**Volume per atom of Ba2FePbO6 (Fm-3m) as a function of pressure**

For Ba2FePbO6 (Fm-3m), the pressure is sought at which the volume per atom equals 13.830 Å³ within 0.060 Å³. All runs use TM in VASP 6.6.1. Runs exist for 0, 3, 6, 9 and 12 GPa only.

At 0 GPa, the starting point, the result is 13.967 Å³. The value so far is too high. Since pressure lowers the volume per atom, the next setting is 6 GPa, on the side this points to. It gives 13.413 Å³.

The runs at 0 GPa and 6 GPa enclose the target. The next one, at 3 GPa, returns 13.674 Å³. Settings 0 GPa and 3 GPa sit next to each other, and their results enclose 13.830 Å³ without either falling within the tolerance. Closest is 0 GPa, giving 13.967 Å³. A linear estimate puts the target at about 1.4 GPa.